Our task is to find a crystal. It should have an effective hole mass of 2.05 mₑ, within 0.07 mₑ. The candidates are 12 crystals that contain magnesium, and we calculate them one by one with LDA in CP2K 2026.2.

Earlier calculations give the band gap of each candidate. The table below lists these values.

```
candidate,band gap (eV)
MgZn2CdO4 (P1),0.778
MgZn3Se4 (R3m),1.323
MgCdGe2O6 (R3),2.607
MgCd3Se4 (P-43m),0.843
Mg4Cd3O7 (Imm2),1.096
MgP2O6 (C2/m),4.916
CsMgCl3 (R-3m),4.733
Mg2ZnCdTe4 (Pm),1.421
MgZnS2 (P3m1),2.259
MgZn3Se4 (P3m1),1.337
MgZnGeSnO6 (R3),2.509
Mg3Cd2Se2S3 (R3m),1.593
```

The band gap is a good guide here. For crystals that contain magnesium, earlier results show that a larger band gap mostly means a larger effective hole mass. We choose candidates with this in mind.

First we calculate MgZn3Se4 (P3m1). The result is 0.27 mₑ. This falls short of the target. Next we look for a larger band gap. We take CsMgCl3, whose band gap is 4.733 eV. It yields 1.42 mₑ. The target is higher than this. We move to a crystal with a larger band gap. That is MgP2O6, at 4.916 eV. The result is 2.06 mₑ. That is a match. The crystal meets the target of 2.05 mₑ, and the search ends after three runs.